**Finding the biaxial strain in the (001) plane that gives Ti3Fe5 (Im-3m) a wanted volume per atom**

We look for the biaxial strain in the (001) plane that brings the volume per atom of Ti3Fe5 (Im-3m) to 12.35 Å³, allowing a deviation of 0.01 Å³. The runs are SevenNet-0 calculations carried out in SevenNet 0.13.0. Here the available settings are -3, -2, -1 and 0 %, and results exist for no others.

At 0 %, the first run gives a value of 12.56 Å³. As the value we have is too high, we use the fact that stretching a crystal usually gives it more volume to decide where to go next. This points to -2 %, for which the calculation gives 12.40 Å³. Taking the last two runs as points on a straight line puts the target at roughly -2.6 %. Running at -3 %, as near to that as the settings allow, gives 12.35 Å³. With this result inside the tolerance, the search is finished.